We look for the pressure at which Ru (hcp) has a basal-plane Drude plasma energy of 8.502 eV, within 0.020 eV, and run PBE calculations in Quantum ESPRESSO to find it. For this question, the data set offers runs at 0, 4, 8 and 16 GPa and nowhere else.

At 0 GPa, the first calculation yields 8.313 eV. The search opens at the extreme setting, and the result falls short of the target. Settings on one side are all that is left, and the next run, at 4 GPa, yields 8.414 eV.

From a linear estimate through the last two points, the target lies near 7.5 GPa. We take 8 GPa, the nearest setting, and get 8.513 eV. This value falls within the tolerance of the target, so the search ends here after three runs.